Target change in volume per atom for LiV4BiO12 (P-1): search over pressure

At which pressure does the change in volume per atom of LiV4BiO12 (P-1) come to -9.50 %, within 0.30 %? Calculations with PBEsol in VASP are used to answer this. Runs can be performed at 2.5, 5, 7.5 and 10 GPa, and at no other setting.

The search starts at 2.5 GPa, with a result of -2.81 %. The first run used the extreme setting at one end of the available range, and its value was already too high. Only settings on one side of it could therefore bring the value down, and the next run used 5 GPa, which gave -5.20 %. From a straight line through the two latest runs, the target lies at about 9.5 GPa. The nearest setting available is 10 GPa. It gives -9.30 %. The result agrees with the target of -9.50 % within the tolerance, so no further runs were made.